### Crystals that contain hafnium: selection by transverse speed of sound

The aim was to find which of 15 crystals that contain hafnium had a transverse speed of sound of 4.510 km/s, within 0.100 km/s. The transverse speed of sound was calculated with PET-OMat-S in UPET for one candidate at a time. For all candidates, the mean atomic mass was available beforehand. The values are listed below.

| candidate | mean atomic mass (u) |
|---|---|
| HfCoRuSi2 (Cmme) | 79 |
| Hf3RuN4 (R-3m) | 87 |
| Zr2Hf2TiN5 (R-3m) | 66 |
| BaHfAl4Au4 (P4mm) | 121 |
| HfTiN2 (P2/m) | 64 |
| HfNbSi2 (Pmmm) | 82 |
| Zr3HfC4 (Pm-3m) | 63 |
| Mg4HfSi2SnN8 (P1) | 35 |
| HfTa2N3 (P-6m2) | 97 |
| Ca2HfPtO6 (C2/m) | 55 |
| HfTi3AlN3 (P-6m2) | 49 |
| ZrHfN2 (I4_1/amd) | 74 |
| ZrHf2WN4 (P2/m) | 86 |
| ZrHfAlPd (F-43m) | 101 |
| KHf2FeO6 (Amm2) | 55 |

For crystals that contain hafnium, previous results indicated that the mean atomic mass and the transverse speed of sound mostly moved in opposite directions, those with a higher mean atomic mass having a lower transverse speed of sound. This informed the selection.

The first calculation, for Hf3RuN4, yielded 3.422 km/s. The value lay below the target, so the search moved to a lower mean atomic mass. For Zr3HfC4, with 63 u, the calculation gave 4.446 km/s. The crystal was therefore the one sought, and the search concluded.